The question is which biaxial strain in the (0001) plane gives CsBiF6 (R-3) a strain normal to the plane of −0.36 %, with a tolerance of 0.04 %. PBE calculations in VASP 6.6.1 settle it. Only the settings -1, -0.5, +0.5 and +1 % are available for calculation, and no values in between can be run.

The first run, at +0.5 %, gives −0.21 %.

It is known that a crystal that is stretched in a plane usually gets thinner across it. Because the current value is too high, the next run used +1 % and obtained −0.35 %.

Since the result is within the tolerance, the search ends.